# The band gap of crystals that contain sodium: a targeted search

Which of 11 crystals that contain sodium has a band gap of 1.089 eV, within 0.200 eV? The candidates are calculated one by one with HSE06 in VASP 6.6.1. The calculations were performed on structures relaxed beforehand with PBEsol.

The table below lists the candidates together with their mean atomic masses, which are already known.

| candidate | structure | mean atomic mass (u) |
|---|---|---|
| Na2BrCl | P4/mmm | 40.33 |
| NaSbTeSe | P3m1 | 87.83 |
| NaLaTi2O6 | Fm-3m | 35.36 |
| NaAlO2 | R-3m | 20.49 |
| Na2MgC2O6 | R-3 | 17.30 |
| KNaLi2Te2 | Pccm | 55.19 |
| NaNiSe2 | C2/c | 59.91 |
| NaTi2BiO6 | P4/mmm | 42.37 |
| NaLaHf2O6 | P4/mmm | 61.49 |
| NaAsTeSe | P3m1 | 76.12 |
| Na7LiSe4 | P-43m | 40.31 |

The choice is guided by earlier results for crystals that contain sodium, in which those with a higher mean atomic mass mostly have a smaller band gap.

The first crystal calculated is NaSbTeSe, with the result 0.598 eV.

The result lies below the target. Moving to a lower mean atomic mass, the next candidate is NaAsTeSe, at 76.12 u, and it gives 0.850 eV.

A straight line through the last two results puts the target at a mean atomic mass of about 65.01 u. Of those left, NaLaHf2O6 comes nearest (61.49 u), and it gives 5.084 eV.

After three runs, no crystal satisfying the criterion has been found. The results obtained and the rule that directed the search indicate a mean atomic mass in the range from 61.49 u to 76.12 u for the wanted crystal. No candidate that has not yet been tried lies in this range. The nearest value recorded is 0.850 eV, for NaAsTeSe.